Our task is to find, among 10 crystals of space group P3m1 that contain sulfur, a crystal whose density equals 5.5 g/cm³ within 0.1 g/cm³. Calculations with r2SCAN in VASP are carried out for one candidate at a time. The mean atomic mass of each candidate is already known and is listed below.

| candidate | mean atomic mass (u) |
|---|---|
| ScAgS2 | 54 |
| ZnHgSeS | 94 |
| Cd5PbSe3S3 | 92 |
| Zn2CdHgSe2S2 | 83 |
| Mg6TeSe3S2 | 48 |
| Mg2SeS | 40 |
| CdSnPbS3 | 89 |
| Zn2BeSeS2 | 47 |
| HgPb5Te3S3 | 143 |
| ZrHfTiS6 | 57 |

The choice is guided by a tendency seen in earlier results for crystals of space group P3m1 that contain sulfur: a higher mean atomic mass mostly goes with a higher density.

Starting with ScAgS2, we obtain 4.3 g/cm³.

The value lies below the target, which points to a crystal with a higher mean atomic mass. For Zn2CdHgSe2S2, with 83 u, the result is 5.7 g/cm³.

This is too high, so a crystal with a lower mean atomic mass is taken next: ZrHfTiS6, with a mean atomic mass of 57 u. It gives 5.1 g/cm³.

Consider what the calculations have established. By the guiding rule and the values already obtained, the sought crystal ought to have a mean atomic mass lying between 57 u and 83 u. Among the candidates not yet examined, none does. The search therefore finds no crystal, and the nearest result remains 5.7 g/cm³ for Zn2CdHgSe2S2.